Using PBEsol in the unnamed plane-wave code, we search for the strain along [0001] under uniaxial stress at which CuSn (NiAs type) has an electron mean free path at 300 K of 17.16 nm, to within 0.02 nm. Calculations are available only at -2, -1, 0, +1 and +2 %.

A first run at 0 % returns 17.02 nm. A single run leaves the direction open, and the value is below the target. We therefore calculate at −2 % as well and obtain 17.20 nm.

The target falls between the values at −2 % and 0 %. A run at the intermediate setting −1 % gives 17.15 nm. The result meets the target of 17.16 nm within the tolerance, ending the search after three runs. Between the runs, interpolation gives about −1.20 % for a value of exactly 17.16 nm.